## Progress on a search of crystals that contain ruthenium by density of states near the Fermi level

Using PBEsol in VASP, we calculate the density of states near the Fermi level of 11 crystals that contain ruthenium one at a time until we find one at 0.57 states/eV per atom, within 0.01 states/eV per atom. We did not relax the structures with the same method. They had been relaxed with LDA before these calculations. The mean atomic mass is already known for each candidate and is listed in the table below.

```json
[
  {"candidate": "La2AlRuO6", "structure": "P4/mmm", "mean atomic mass (u)": 50.2},
  {"candidate": "Ru2SN", "structure": "Pmm2", "mean atomic mass (u)": 62.1},
  {"candidate": "Ba2TiRuO6", "structure": "P4/mmm", "mean atomic mass (u)": 52.0},
  {"candidate": "Ru2AsSe", "structure": "Pmm2", "mean atomic mass (u)": 89.0},
  {"candidate": "Ru2AsS", "structure": "Pmm2", "mean atomic mass (u)": 77.3},
  {"candidate": "Al2Ru", "structure": "antifluorite", "mean atomic mass (u)": 51.7},
  {"candidate": "Ru2AsTe", "structure": "Pmm2", "mean atomic mass (u)": 101.2},
  {"candidate": "Ru2AsO", "structure": "Pmm2", "mean atomic mass (u)": 73.3},
  {"candidate": "Ca2TiRuO6", "structure": "P4/mmm", "mean atomic mass (u)": 32.5},
  {"candidate": "Ru2SbS", "structure": "Pmm2", "mean atomic mass (u)": 89.0},
  {"candidate": "TiRuPb2O6", "structure": "P4/mmm", "mean atomic mass (u)": 65.9}
]
```

Among crystals that contain ruthenium, a higher mean atomic mass has mostly gone together with a higher density of states near the Fermi level in earlier results. That trend helps decide which candidate to try next.

1. The first candidate is TiRuPb2O6, and its density of states near the Fermi level comes out as 0.37 states/eV per atom.
2. Since the value is too low, we picked Ru2AsSe, which has a higher mean atomic mass of 89.0 u. The result is 0.57 states/eV per atom.

With this value inside the tolerance, the search is complete and this crystal is the answer.